Aim: find the share of Al replaced by In at which AlP (zinc blende) has a shear modulus of 38 GPa, within 1 GPa, using r2SCAN in GPAW. Runs are possible only at 0, 25, 50, 75 and 100 %.

The search starts at 50 %, which gives 42 GPa. Too high. One run gives no direction, so the second is at 0 %, giving 51 GPa.

From the last two runs, a straight line points to about 72 %. Running at the nearest setting, 75 %, gives 38 GPa. With this result inside the tolerance, the search is complete.